Our task is to find, among 13 crystals of space group Immm that contain germanium, a crystal whose volume per atom equals 16.23 Å³ within 0.40 Å³. Calculations with PBE in Quantum ESPRESSO are carried out for one candidate at a time.

For all candidates, the mean atomic mass is known in advance. The values are as follows.

| candidate | mean atomic mass (u) |
|---|---|
| ZrTiGe2O8 | 34.4 |
| Ti2SiGe | 49.1 |
| Hf2SiGeO8 | 48.8 |
| Mg6SiGe2 | 35.5 |
| Hf2GeSnO8 | 56.4 |
| SiGe3O8 | 31.2 |
| Zr2SiGe | 70.8 |
| ZrTiGe2S8 | 45.1 |
| ZrTiGe2Se8 | 76.3 |
| La3Ge2N3O4 | 55.7 |
| TiGe2 | 64.4 |
| GeSn3O8 | 46.4 |
| Ge3Se2S | 68.0 |

Among crystals of space group Immm that contain germanium, a higher mean atomic mass has mostly gone together with a larger volume per atom in earlier results. We use this tendency to choose among the candidates.

For Hf2GeSnO8, the first candidate, the volume per atom is found to be 12.03 Å³. Too low a value calls for a higher mean atomic mass. The next candidate is Ge3Se2S, at 68.0 u, and it yields 21.82 Å³. Joining the last two results by a straight line, we expect the target at a mean atomic mass of roughly 61.4 u. Among the candidates left, TiGe2 (64.4 u) is nearest, and its result is 16.35 Å³. This meets the requirement, and the search is complete after three runs.